We want to find the thickness of a film with (001) faces that brings the minimum direct gap of Ag2SeO4 (Fddd) to 0.58 eV, within 0.03 eV. The minimum direct gap is calculated with PBEsol, using VASP 6.6.1. The available settings are limited to 6.3, 9.4, 12.5 and 15.7 Å, and no runs are possible between or beyond them.

The search begins at 6.3 Å. The result is 0.98 eV. The starting setting sat at the edge of what is available, and the value it produced is too high. That leaves only settings on one side. Running 12.5 Å next gives 0.52 eV. Because the target lies between the values found at 6.3 Å and 12.5 Å, the setting 9.4 Å in between is tried. It gives 0.59 eV. That is within the accepted range of the target, so the search finishes here.